Finding the strain along [001] under uniaxial stress that gives LiF (rock salt) a chosen mean nearest-neighbour distance

Suppose we want the mean nearest-neighbour distance of LiF (rock salt) to be 1.998 Å, within 0.001 Å. At which strain along [001] under uniaxial stress does this happen? We find out through calculations with PBEsol, run in Quantum ESPRESSO. Only 0, +1, +2 and +3 % are available as settings for the runs, and any answer must be chosen from among them.

The first run is made at 0 % and gives a value of 2.003 Å.
Since the first run sat at the edge of the available settings and its value was too high, all remaining candidates lie on one side. Of these, +1 % comes next, and it gives 1.998 Å.
This is close enough to 1.998 Å to count as a match, so no further runs are needed. In total we made two runs.